**Search among crystals of four elements for a given effective electron mass**

The 11 crystals of four elements considered here are calculated one at a time with RPBE in SIESTA 5.4.2, until one gives an effective electron mass of 1.973 mₑ within 0.030 mₑ. Values of the band gap from earlier calculations are given for each candidate in the table below.

| candidate | structure | band gap (eV) |
|---|---|---|
| Ba2Hf2S3O3 | Fmmm | 0.884 |
| La2InBiO6 | P-6m2 | 1.440 |
| GaCuSeS | Cc | 0.387 |
| LaSc2BiO6 | R32 | 1.830 |
| ScAlGaN3 | Imm2 | 1.666 |
| Li2ZnGe2O6 | P2 | 2.623 |
| KLaHf2O6 | Amm2 | 3.448 |
| Sc2TaNbO8 | P2 | 3.485 |
| BaSrZr2O6 | Amm2 | 3.147 |
| MgZnCd2O4 | Pm | 0.736 |
| Cd3SnSe2S2 | P3m1 | 0.977 |

Earlier results for crystals of four elements show that those with a larger band gap mostly have a larger effective electron mass. This guides the choice of candidate. The first candidate is KLaHf2O6, with an effective electron mass of 0.863 mₑ. The result falls short of the target. The next candidate is therefore Sc2TaNbO8, whose band gap is larger at 3.485 eV, and it yields 1.984 mₑ. This crystal meets the target within the tolerance and is the one sought, found after two runs.